### Searching crystals that contain sulfur for a wanted band gap

Suppose we want a crystal with a band gap of 0.661 eV, give or take 0.070 eV, among 12 crystals that contain sulfur. We calculate the band gap of the candidates one by one with LDA, using CP2K. Keep in mind that a different method, r2SCAN, was used to relax the crystal structures before these calculations were done. To guide the search, we can use the mean atomic mass of each candidate, which is already known and given in the table.

```
candidate,structure,mean atomic mass (u)
MgSnS2,Pmmm,52
Cu2HgGeS4,I-42m,66
CuGePS,R3m,50
Zn4TeSe2S,Amm2,72
Na4ZnCdS4,I222,40
Al2CdSO3,R-3m,35
Ag5SbS4,Cmc2_1,79
Hg5Se2S3,I-4m2,126
Ge3Sb2Te3S3,Cm,85
Ga4TeSeS2,Fmm2,69
Mg5Se2S3,I-4m2,38
Mg4TeSeS2,P3m1,46
```

A useful guide here comes from earlier results for crystals that contain sulfur. In these, a higher mean atomic mass is mostly found together with a smaller band gap, and we chose candidates accordingly.

The calculation for Mg4TeSeS2, the first candidate, gives 1.076 eV.

We need to bring the value down, so the next crystal should have a higher mean atomic mass. We pick MgSnS2 (52 u) and get 0.000 eV.

From a linear estimate based on the last two results, a mean atomic mass of about 48 u should reach the target. The best match left is CuGePS, at 50 u, which gives 0.000 eV.

In all, three runs were made. Read together with the rule behind the search, their results put the mean atomic mass of the wanted crystal between 46 u and 50 u. No remaining candidate has a mean atomic mass in that range, so the search ends without a result. The closest was Mg4TeSeS2, at 1.076 eV.